# The biaxial strain in the (001) plane required for a set density in SiGeO4 (Cc)

Problem: find the biaxial strain in the (001) plane for which the density of SiGeO4 (Cc) equals 2.745 g/cm³ within a tolerance of 0.007 g/cm³. Calculations use MACE-MPA-0 in MACE. Consider only -1.6, -0.8, 0, +0.8 and +1.6 %, since runs at any other setting are not possible here.

Start with 0 %. The result is 2.776 g/cm³. With the value too high, the next setting is chosen on the side indicated by the fact that stretching a crystal usually lowers its density. This is +0.8 %, and the result is 2.740 g/cm³. The value is accepted. In total, two runs were made. An interpolation between the calculated points places an exact 2.745 g/cm³ at roughly +0.689 %.